At what share of B replaced by Al does BN (single layer) reach a mean nearest-neighbour distance of 1.4338 Å, within 0.0200 Å? To find out, I run calculations with PBEsol in Quantum ESPRESSO. For reference, the settings that can be run are 0, 25, 50, 75 and 100 %. Values in between cannot be computed directly.

The run at 50 % comes out at 1.5347 Å.

This is above the target. To see how the value responds, I run at 0 % as well and get 1.4463 Å. The run at 0 %, with 1.4463 Å, meets the target. Two runs were needed.